Using GFN1-xTB in tblite 0.8.0, I compute the volume per atom of one candidate after another among 14 crystals of two elements until one is at 30.506 Å³ to within 0.700 Å³. I list the known mean atomic mass of every candidate here:

```
candidate	mean atomic mass (u)
InP (R-3m)	73
Si9Ge5 (Cm)	44
V2N (rutile)	39
Ge3C (P-6m2)	57
SiSn3 (P6_3mc)	96
BeSe (wurtzite)	44
BN (P-6m2)	12
Si3C5 (P3m1)	18
GeSn (P-6m2)	96
Ge13Sn3 (Cm)	81
Si9Ge5 (R3m)	44
SiGe2 (P-6m2)	58
Co2Si (P6_3/mmc)	49
Si3Sn (I-42d)	51
```

I go by a trend among crystals of two elements: a higher mean atomic mass usually comes with a larger volume per atom.

The first candidate is Si3C5, and its volume per atom comes out as 9.930 Å³. The result is below the target, so I picked Ge13Sn3, with a higher mean atomic mass of 81 u. Result: 25.575 Å³. To bring the value up I chose SiSn3, whose mean atomic mass of 96 u is higher. Its result is 30.640 Å³. Good enough: this crystal meets the target, and it took three runs.